### Screening crystals of space group Fm-3m that contain boron for a target net spin moment per atom outside the frozen 4f shells

The question is which of 8 crystals of space group Fm-3m that contain boron has a net spin moment per atom outside the frozen 4f shells of 0.76 μB, within 0.04 μB. The net spin moment per atom outside the frozen 4f shells is calculated one candidate at a time with PBE in VASP. The table below gives the volume per atom of each candidate, taken from earlier calculations.

| candidate | volume per atom (Å³) |
|---|---|
| Tm2Ni21B6 | 10.35 |
| Sm2Co12Ni9B6 | 10.57 |
| Tb2Co21B6 | 10.46 |
| Er2Ni21B6 | 10.37 |
| Er2Fe8Co13B6 | 10.61 |
| Sm2Fe8Co13B6 | 10.79 |
| Tm2Mn21B6 | 10.77 |
| Dy2Ni21B6 | 10.42 |

Within crystals of space group Fm-3m that contain boron, the volumes per atom and net spin moments per atom outside the frozen 4f shells from earlier results mostly rise together. A larger volume per atom thus points to a larger net spin moment per atom outside the frozen 4f shells. This guides which candidate is tried next. First, Dy2Ni21B6 is calculated. The result is 0.00 μB. Too low, so we move to a larger volume per atom. The candidate is Tm2Mn21B6, at 10.77 Å³. The calculation yields 0.86 μB. The value is above the target. The next candidate needs a smaller volume per atom. Er2Fe8Co13B6 has 10.61 Å³ and gives 1.08 μB. The result for Er2Fe8Co13B6 moved away from the target, against the rule of thumb. So volume per atom is not all that counts. Since the result exceeds the target, the next candidate should have a smaller volume per atom. Tb2Co21B6, at 10.46 Å³, is selected and yields 0.75 μB. This crystal fulfils the target of 0.76 μB. The search is complete.